Task: find which of 9 crystals that contain strontium has a formation energy of −0.47 eV/atom, within 0.03 eV/atom. Formation energy is calculated one candidate at a time with optB86b-vdW in VASP.

Earlier calculations give the volume per atom for each candidate:

| candidate | volume per atom (Å³) |
|---|---|
| SrSi2Sn2 (P-3m1) | 26.7 |
| SrGa2Ag3 (P6/mmm) | 20.8 |
| SrAl2Si2 (P-3m1) | 22.5 |
| SrGa2Au3 (P6/mmm) | 20.7 |
| SrGa2Ir3 (P6/mmm) | 17.8 |
| SrZn2Si2 (P-3m1) | 21.7 |
| SrMg2O3 (Immm) | 12.3 |
| SrGa2Pt3 (P6/mmm) | 18.5 |
| SrPt6B2 (P6/mmm) | 16.8 |

For crystals that contain strontium, earlier results link a larger volume per atom to a higher formation energy in most cases. This trend guides which candidate comes next. First run: SrZn2Si2, giving −0.10 eV/atom. SrGa2Ag3 follows, chosen for its smaller volume per atom of 20.8 Å³. Result: −0.25 eV/atom. Estimating linearly, the target corresponds to a volume per atom of about 19.5 Å³. SrGa2Pt3, at 18.5 Å³, is run next and gives −0.87 eV/atom. A straight-line estimate gives a volume per atom of about 20.0 Å³. Of the remaining candidates, SrGa2Au3 at 20.7 Å³ is nearest. Result: −0.47 eV/atom. This is close enough to −0.47 eV/atom. The crystal sought has been found after four runs.